To find which of 9 crystals of space group I-42d reaches a band gap of 3.068 eV within 0.100 eV, calculations with HSEsol in VASP 6.6.1 are made candidate by candidate. The structures used here had been relaxed beforehand with PBEsol.

Already known for each candidate is the mean atomic mass, given in the following table.

```
candidate  mean atomic mass (u)
Y2AsPO8                    34.3
SnS2                       60.9
InCuSe2                    84.1
GaCuSe2                    72.8
TlCuSe2                   106.5
LiGaSe2                    58.7
ZnSnSb2                   106.9
NaGaSe2                    62.7
GeS2                       45.6
```

Since earlier results for crystals of space group I-42d show a higher mean atomic mass mostly going with a smaller band gap, the candidates are chosen accordingly.

First comes InCuSe2, with a band gap of 0.665 eV.

With the result below the target, LiGaSe2 is chosen for its lower mean atomic mass of 58.7 u. It gives 3.116 eV.

Since this is within the tolerance of the target value, this crystal is the one that was looked for, found after two runs.